Search over biaxial strain in the (001) plane for a given density of NaGa4 (I4/mmm)

Using VASP 6.6.1 with r2SCAN, a series of runs is made to locate the biaxial strain in the (001) plane at which the density of NaGa4 (I4/mmm) matches 5.15 g/cm³ to within 0.02 g/cm³. Only the settings -3.6, -2.4, -1.2 and 0 % are available for these runs.

The first run, at −1.2 %, gives 5.24 g/cm³. It is known that stretching a crystal usually lowers its density. With the present value too high, the search therefore moves to 0 %, which returns 5.14 g/cm³. This is within tolerance of the target, so the search ends here. By interpolation between the calculated points, the value would equal 5.15 g/cm³ at roughly −0.12 %.